A search for a set elastic constant C11 across crystals that contain oxygen

Goal: pick, from 11 crystals that contain oxygen, a crystal with an elastic constant C11 of 76.50 GPa within 10.00 GPa. The elastic constant C11 comes from MACE-MPA-0 runs in MACE, one candidate at a time.

For each candidate, the formation energy is known from earlier calculations and appears in the following table.

\begin{tabular}{lrr}
\hline
candidate & structure & formation energy (eV/atom) \\
\hline
GdLuO3 & P3m1 & -3.66 \\
KHgAs3O6 & R3 & -1.27 \\
BaAl2SnO6 & R3 & -2.54 \\
KSrNbSbO6 & F-43m & -2.33 \\
TaAlPb2O6 & P4/mmm & -2.35 \\
Ba3ZnO & Pm-3m & -1.05 \\
HfO2 & rutile & -3.71 \\
AuPO2 & R-3m & -0.45 \\
Zr2HfNb2O10 & R-3m & -3.09 \\
Sr3PbO & Pm-3m & -1.52 \\
Na2SO & P31m & -1.12 \\
\hline
\end{tabular}

Earlier results for crystals that contain oxygen show that a higher formation energy mostly goes with a lower elastic constant C11. This guides the choice of the next candidate.

The first calculation, for Zr2HfNb2O10, returns an elastic constant C11 of 377.39 GPa. The result exceeds the target. We move to a higher formation energy and take Ba3ZnO (-1.05 eV/atom), which yields 45.74 GPa. Fitting a straight line to the last two points gives a formation energy of roughly -1.24 eV/atom. Of the remaining crystals, KHgAs3O6 comes closest at -1.27 eV/atom. It yields 24.38 GPa. Against expectation, KHgAs3O6 shifts the result away from the target. We conclude that formation energy alone does not control it and continue. To raise the value, we pick a crystal with a lower formation energy, Sr3PbO at -1.52 eV/atom. It gives 81.30 GPa. This crystal fits the target of 76.50 GPa, and the search stops here.